**ZrSiC2 (P6_3mc): adjusting the biaxial strain in the (0001) plane to match a given effective hole mass**

In this exercise we ask at which biaxial strain in the (0001) plane the effective hole mass of ZrSiC2 (P6_3mc) reaches 0.87 mₑ, within 0.01 mₑ. We answer it with PBE calculations in GPAW 26.7.0. Keep in mind that results can be obtained for -0.75, 0, +0.75 and +1.5 % only, so those are the settings we can check.

As a starting point we take 0 %, which gives 0.75 mₑ.

The value is below the target, but a single run does not show the direction. A second run at +1.5 % gives 0.87 mₑ. This meets the target of 0.87 mₑ within the tolerance, which took two runs in all.